Finding the share of Ga replaced by Al at which Ga4SbAs2P (P-42m) reaches a given Poisson's ratio

For Ga4SbAs2P (P-42m), the share of Ga replaced by Al was sought at which the Poisson's ratio equalled 0.2445 to within 0.0010. The runs used PBE in VASP. The set of settings at which runs could be made was restricted to 0, 25, 50, 75 and 100 %.

The search began at 100 %, which gave 0.2561. A value that was too high came from the first run, which had used the setting at the end of the range. The search therefore continued with 75 % on the only side left, and this run gave 0.2500. From the last two runs, a linear estimate placed the target near 52 %. The nearest available setting, 50 %, gave 0.2443. The tolerance was met at this point, and the search ended.